Which strain along [100] under uniaxial stress gives In6SbP5 (Cm) a uniaxial stress of -0.454 GPa, within 0.050 GPa? Runs with PET-OMAD-S in UPET settle the question. Calculations are available only at the following settings: -1, -0.5, +0.5 and +1 %.

The first run, at -0.5 %, gives -0.247 GPa. The result is too high, and because more stretching needs more tensile stress, the next setting is -1 %. It yields -0.486 GPa. With this value inside the tolerance, the search is complete after two runs.